Finding the biaxial strain in the (100) plane that gives Cs2ZnCdO3 (Pc) a chosen density

The question here is at which biaxial strain in the (100) plane the density of Cs2ZnCdO3 (Pc) reaches 6.20 g/cm³, within 0.01 g/cm³. We answer it with PBEsol calculations in Quantum ESPRESSO 7.5. We can run the calculation at 0, +1, +2 and +3 %, and at no other setting.

Our starting point is 0 %, which gives 6.33 g/cm³. The result so far is too high, and stretching a crystal usually lowers its density. On that basis the search continues with +1 %, which returns 6.27 g/cm³. From the last two runs, a linear estimate gives about +2.2 %. At +2 %, the nearest available setting, the result is 6.20 g/cm³. With this result inside the tolerance, the search is complete. It took three runs in total.